This search targets a density of states near the Fermi level of 0.653 states/eV per atom, within 0.005 states/eV per atom, for NbMo (Cmmm). The variable is the biaxial strain in the (100) plane, and r2SCAN calculations in VASP supply each value. We restrict the runs to -1.5, 0, +1.5 and +3 %, and no intermediate settings are computed.

Starting at 0 %, we find 0.620 states/eV per atom.
This is too low, and a single run does not show which way to go, so a second run follows at +1.5 %. It gives 0.656 states/eV per atom.
With this result inside the tolerance, the search concludes.
The runs, interpolated, give exactly 0.653 states/eV per atom at about +1.38 %.